The question is which biaxial strain in the (11-20) plane brings the mean nearest-neighbour distance of AlBN2 (R3m) to 1.6013 Å, within 0.0020 Å. Each run uses PBEsol in VASP 6.6.1. The search is limited to runs at -3, -2, -1 and 0 %.

Run one: 0 %, with 1.6421 Å.

Because stretching a crystal usually moves its atoms apart, a value that is too high points to -1 %. That setting gives 1.6270 Å.

A straight line through the last two runs reaches the target at about -2.7 %. The nearest available setting, -3 %, gives 1.6006 Å.

That meets the target of 1.6013 Å within tolerance. The search stops here, after three runs.